The biaxial strain in the (0001) plane is sought at which AlBPN (P3m1) has a lattice thermal conductivity at 300 K of 196.5 W/(m K), with a tolerance of 3.0 W/(m K). Calculations with PBEsol in Quantum ESPRESSO decide the question. The set of permitted settings is restricted to 0, +0.8, +1.6 and +2.4 %.

Starting at +0.8 %, the result is 180.5 W/(m K). Result below target, direction unknown. Second run at +2.4 %: 142.5 W/(m K). A straight line through the two most recent runs puts the target at roughly +0.13 %. The next run uses 0 %, the closest possible setting, and yields 198.4 W/(m K). The tolerance is met, and no further runs are needed. The search took three runs.

Every run from the preceding description appears in the table below, in sequence.

<table>
<tr><th>strain (%)</th><th>lattice thermal conductivity at 300 K (W/(m K))</th></tr>
<tr><td>0.8</td><td>180.5</td></tr>
<tr><td>2.4</td><td>142.5</td></tr>
<tr><td>0</td><td>198.4</td></tr>
</table>